The question is at which strain along [11-20] under uniaxial stress the mean nearest-neighbour distance of TiMoTe3Se (P3m1) reaches 2.6811 Å, within 0.0010 Å. Calculations with rev-vdW-DF2 in Quantum ESPRESSO answer it. The permitted settings are -4.5, -3, -1.5 and 0 %. Runs at other settings are not possible.

A first calculation at 0 % yields 2.6982 Å. It is known that stretching a crystal usually moves its atoms apart. The value reached so far is too high. The next run therefore uses −3 %. Its result is 2.6809 Å.

The result matches the target of 2.6811 Å within the tolerance. The search stops after two runs. By interpolation, the value of 2.6811 Å lies at about −2.97 %.